Identifying a crystal with the required longitudinal speed of sound among crystals of space group P2/c

From a set of 10 crystals of space group P2/c, a crystal with a longitudinal speed of sound of 7.911 km/s is sought, with a tolerance of 0.100 km/s. The longitudinal speed of sound is computed for one candidate at a time using SevenNet-l3i5 in SevenNet 0.13.0. The table below lists the previously calculated volume per atom for each of the candidates.

```
candidate  volume per atom (Å³)
NbGaO4                   11.090
YNbO4                    12.671
NbAlO4                   10.416
TaNb2In                  19.784
GaInAg2O4                13.947
TiTaV2C4                  9.887
SnSiO3                   13.995
Ta3NbC4                  11.301
AlGaCu2O4                10.764
Pb4SeS3                  27.849
```

Among crystals of space group P2/c, a larger volume per atom has mostly been found together with a lower longitudinal speed of sound in earlier results, and the search is directed accordingly.

NbAlO4 is taken as the first candidate. The calculated longitudinal speed of sound is 7.644 km/s.

As the result is too low, a candidate with a smaller volume per atom is taken next. For TiTaV2C4 (9.887 Å³), the calculation gives 7.934 km/s.

TiTaV2C4 meets the target with 7.934 km/s, after two runs.